**Finding the share of Al replaced by In that gives ScAl3O6 (Cm) a chosen volume per atom**

Using r2SCAN in VASP, we search for the share of Al replaced by In at which the volume per atom of ScAl3O6 (Cm) comes to 11.1 Å³, allowing a deviation of 0.2 Å³. The setting must come from the list 0, 33.3, 66.7 and 100 %, as these are the only values at which a run is possible.

We begin at 0 % and obtain 9.6 Å³. The search begins at one end of the available settings. The result lies below the target, which points the search inward. The run with 66.7 % follows and gives 11.9 Å³. Drawing a straight line through the last two results, we expect the target at about 43 %. The nearest setting we can use is 33.3 %, which yields 11.1 Å³. This lies within the tolerance, and the search ends after three runs.